**The band gap of GeTe (R3m) as a function of shear strain between [1-100] and [11-20]**

The aim of this series is to determine at which shear strain between [1-100] and [11-20] the band gap of GeTe (R3m) reaches 0.751 eV, within 0.020 eV. Calculations with HSE06 in VASP 6.6.1 are used to answer this. Calculations can be carried out only at the following settings: 0, +1.5, +3 and +4.5 %.

The initial run was made at +1.5 % and produced 0.606 eV. The result lies below the target. Since one run alone does not indicate the direction of change, a further calculation was performed at +4.5 %. It gave 0.314 eV. A linear estimate from the last two results places the target at about 0.0 %. The run was made at 0 %, the closest setting available, and yielded 0.747 eV. The search is therefore complete, having required three runs in total.